Target minimum direct gap of PdSe2 (P2_1/c) and the biaxial strain in the (010) plane that yields it

For PdSe2 (P2_1/c), we vary the biaxial strain in the (010) plane until the minimum direct gap matches 0.70 eV within 0.01 eV. All runs use r2SCAN+rVV10 in VASP. The available settings are limited to -3, -2, -1 and 0 %.

At -2 %, the first calculation yields 0.63 eV. The result lies below the target, so we probe -1 % to see which way the value moves. This run gives 0.67 eV. A linear estimate from the last two runs places the target near -0.3 %. We run the closest available setting, 0 %, and obtain 0.70 eV. This lies within the tolerance of the target, and the search ends here.